An ionisation energy of 5.64 eV, within 0.10 eV, is wanted from one of 14 sheets that contain bismuth. Calculations with PBE+D3(BJ) in GPAW 26.7.0 test the candidates one after another.

From earlier calculations, the candidates have these mean nearest-neighbour distances:

```
candidate                     form  mean nearest-neighbour distance (Å)
SnBiSbTe4             single layer                                 3.06
BiSbTe3                   2 layers                                 3.05
BiSbTeSe2     parallel, Se over Te                                 2.90
Bi2Te2S                   3 layers                                 3.01
Bi2Sb2Te3Se3              2 layers                                 2.93
ScBiS3                single layer                                 2.54
BiClO                     2 layers                                 2.57
InBiSe3               single layer                                 2.80
Bi4Te3Se3             single layer                                 2.96
MnBi2Te4      parallel, Te over Te                                 2.96
Bi4BrCl3O4            single layer                                 2.58
Bi5SbTe9                  2 layers                                 3.06
BiSb5Te6Se3               2 layers                                 2.98
Bi5SbTe8Se            single layer                                 3.05
```

Earlier results on sheets that contain bismuth show mean nearest-neighbour distance and ionisation energy moving in opposite directions in most cases. So a larger mean nearest-neighbour distance points to a lower ionisation energy.

BiSbTe3 is tried first. Its ionisation energy is 4.83 eV. Since the value is too low, the next candidate has a smaller mean nearest-neighbour distance. That is Bi2Sb2Te3Se3, with 2.93 Å. Its result is 4.99 eV. The result falls short of the target, so a smaller mean nearest-neighbour distance is needed. BiSbTeSe2 has 2.90 Å and gives 5.28 eV. That is too low. So we take a crystal with a smaller mean nearest-neighbour distance: InBiSe3, at 2.80 Å. It gives 5.68 eV. This crystal fits. No further candidate is needed.